The task is to pick, from 14 crystals of three elements, a crystal whose Debye temperature is 346.7 K, within 10.0 K. The Debye temperature is computed with MACE-MPA-0 in MACE 0.3.16, one candidate after another. Here is the mean atomic mass of every candidate, which is already available.

```
candidate  structure  mean atomic mass (u)
Co6NiRh         Pmm2                  64.4
TiTa2Co9         R3m                  78.3
Cd3Te2S        I-4m2                 104.1
CuRu2Sn      Heusler                  96.1
TaCo6W         P-6m2                  89.8
CuAgO4          Imma                  39.2
Fe2Pd3Pt2     I4/mmm                 117.3
Si6GeSn          R3m                  45.0
Al2InN3         P3m1                  35.1
FeMo4Se8       F-43m                  82.4
ZrFeH2          Cmmm                  37.3
Fe2NiPt          R3m                  91.4
TlAgTe         P-6m2                 146.6
Nb2WMo2         Fmm2                 112.3
```

In crystals of three elements, the mean atomic mass and Debye temperature have tended to move in opposite directions in earlier results: a higher mean atomic mass mostly means a lower Debye temperature. That guides the search.

The first candidate is Si6GeSn, with a Debye temperature of 398.6 K. That is too high, so the next candidate should have a higher mean atomic mass: Co6NiRh, with 64.4 u. It gives 468.4 K. Co6NiRh does not follow the rule of thumb: its result is further from the target. So other factors besides the mean atomic mass play a role. Since the result is too high, I moved to a crystal with a higher mean atomic mass, namely CuRu2Sn (96.1 u), which gives 347.8 K. With this result the crystal counts as a match for 346.7 K, and no further candidates need to be checked.